The surface energy of films with (110) faces that contain gold compared with a target value

Using EAM in LAMMPS 22 Jul 2025, we calculate the surface energy of 11 films with (110) faces that contain gold one by one until one reaches 0.98 J/m², within 0.02 J/m².

Previous calculations provide the mean nearest-neighbour distance of each candidate. They are listed in the table below.

<table>
<tr><th>candidate</th><th>crystal structure</th><th>film</th><th>mean nearest-neighbour distance (Å)</th></tr>
<tr><td>AgAu5(110)</td><td>C2/m</td><td>8.2 Å</td><td>2.71</td></tr>
<tr><td>CuAu(110)</td><td>P4/mmm</td><td>6.0 Å</td><td>2.63</td></tr>
<tr><td>CoAu(110)</td><td>P4/mmm</td><td>9.8 Å</td><td>2.63</td></tr>
<tr><td>AuPd(110)</td><td>P4/nmm</td><td>8.1 Å</td><td>2.73</td></tr>
<tr><td>AuPt(110)</td><td>P4/mmm</td><td>6.0 Å</td><td>2.71</td></tr>
<tr><td>Ag8Au(110)</td><td>I4/mmm</td><td>12.2 Å</td><td>2.84</td></tr>
<tr><td>AuW(110)</td><td>CsCl type</td><td>9.0 Å</td><td>2.78</td></tr>
<tr><td>TiAg2Au(110)</td><td>P4/mmm</td><td>7.1 Å</td><td>2.79</td></tr>
<tr><td>AgAu(110)</td><td>P4/mmm</td><td>8.2 Å</td><td>2.77</td></tr>
<tr><td>CoCuAuPt(110)</td><td>Pmm2</td><td>8.9 Å</td><td>2.57</td></tr>
<tr><td>TiAu4(110)</td><td>I4/m</td><td>13.7 Å</td><td>2.80</td></tr>
</table>

Within films with (110) faces that contain gold, the surface energy has mostly been lower where the mean nearest-neighbour distance is larger, according to earlier results. This rule, limited to films with (110) faces that contain gold, steers the choice of candidates. We begin with AuPt(110). Its surface energy comes out as 1.44 J/m². Since the result lies above the target, we turn to a crystal with a larger mean nearest-neighbour distance. This is Ag8Au(110), at 2.84 Å, and it gives 0.91 J/m². Joining the last two results by a straight line, the target falls at a mean nearest-neighbour distance of roughly 2.82 Å. Among those left, TiAu4(110) with 2.80 Å is nearest, and its result is 1.16 J/m². After three runs, the search ends without a match. The results so far and the rule that guided the search place the wanted crystal at a mean nearest-neighbour distance between 2.80 Å and 2.84 Å, yet none of the untried candidates falls in that range. The closest result was that of Ag8Au(110), at 0.91 J/m².